### Which strain along the line at right angles to a shortest lattice vector under uniaxial stress gives the target density of states near the Fermi level in ReWMoS6 (single layer)

Aim: find the strain along the line at right angles to a shortest lattice vector under uniaxial stress at which ReWMoS6 (single layer) has a density of states near the Fermi level of 0.48 states/eV per atom, within 0.01 states/eV per atom. Method: r2SCAN, run in VASP. The available settings are -2.4, -1.2, 0, +1.2 and +2.4 %, and no others.

The first run, at 0 %, gives 0.43 states/eV per atom.

The value is below the target. With only one run the direction is unclear, so −2.4 % is tried next, giving 0.55 states/eV per atom.

Drawing a straight line through the last two results puts the target near −1.0 %. At −1.2 %, the nearest available, the value is 0.48 states/eV per atom.

That is within the tolerance, so the search ends here.